Aim: find the pressure at which GaAlN2 (P-4m2) has a band gap of 3.513 eV, within 0.030 eV. The runs use r2SCAN in VASP 6.6.1. Worth bearing in mind that runs are limited to 0, 4, 8, 12 and 16 GPa.

We begin at 0 GPa, which gives 3.359 eV. Value too low on the first run, at the limit of the range. With only one side left to try, 8 GPa is the obvious next step. It returns 3.644 eV.

Drawing a straight line through the last two points puts the target near 4.3 GPa. We run the nearest available setting, 4 GPa, and get 3.507 eV. That is within the tolerance of the target, so the search stops here after three runs.